Which of 10 films with (10-10) faces comes to an electron affinity of 2.6 eV, within 0.1 eV? Calculations with PBEsol in the unnamed plane-wave code, made one candidate at a time, answer this.

I list below the band gap of the candidates, as known from earlier calculations.

```
candidate,crystal structure,film,band gap (eV)
Ge(10-10),P6_3/mmc,"13.9 Å, H-capped",0.51
InN(10-10),wurtzite,9.2 Å,0.34
SrNiO3(10-10),P6_3mc,9.3 Å,1.09
PbSnS2(10-10),R-3m,8.3 Å,0.40
Ga2InP3(10-10),P6_3mc,3.4 Å,1.86
K2HfSb2S6(10-10),P-3,11.7 Å,1.45
CdSe(10-10),wurtzite,14.9 Å,1.01
Cs5RbCl6(10-10),P-3m1,4.2 Å,3.67
Al2Ga3InSb6(10-10),P31m,6.6 Å,0.49
MgZnSe2(10-10),R-3m,7.7 Å,0.32
```

Among films with (10-10) faces, a larger band gap has mostly gone with a smaller electron affinity in earlier results. This guided the choice of candidates.

I began with MgZnSe2(10-10), which gave 4.6 eV. To bring the value down, I chose K2HfSb2S6(10-10), whose band gap is larger at 1.45 eV. Its result was 2.6 eV. That places the crystal within the tolerance, and the search among the candidates ended there.